**Target phonon-limited hole mobility at 300 K along the stress for HfPtGe (half-Heusler): search over strain along [001] under uniaxial stress**

Goal: a phonon-limited hole mobility at 300 K along the stress of 201 cm²/(V s) for HfPtGe (half-Heusler), within 2 cm²/(V s), by varying the strain along [001] under uniaxial stress. All runs use PBEsol in Quantum ESPRESSO. Mobilities combine HSE06 bands (VASP) with GGA electron–phonon couplings (Quantum ESPRESSO). Calculations can be run at 0, +0.8, +1.6 and +2.4 % and at no other settings.

The first run, at 0 %, gives 194 cm²/(V s). Result of the first run, at the edge of the range: too low. The search therefore moves to the only side left and runs +0.8 %, obtaining 201 cm²/(V s). The result lies within the tolerance of the target, and the search stops after two runs.